## Setting the volume per atom of ZrHfGe2O8 (I-4) by means of the biaxial strain in the (001) plane

The question here is at which biaxial strain in the (001) plane the volume per atom of ZrHfGe2O8 (I-4) reaches 10.948 Å³, within 0.030 Å³. I answered it with PBE calculations in VASP. I could run the calculations only at the following settings: 0, +1, +2 and +3 %.

The starting point was 0 %, where the value came out as 10.651 Å³. The last result was too low, and because stretching a crystal usually gives it more volume, the following run used +2 %. It returned 10.899 Å³. That step moved toward the target without reaching it. The next run, further on at +3 %, gave 11.026 Å³. This search found no suitable setting. For the neighbouring settings +2 % and +3 %, the results lie on either side of 10.948 Å³, each outside the tolerance. I take +2 %, at 10.899 Å³, as the closest, and linear interpolation suggests about +2.4 %.

For reference, every run mentioned in this article appears in the table below, in the sequence in which it was made.

```
strain (%)  volume per atom (Å³)
0                         10.651
2                         10.899
3                         11.026
```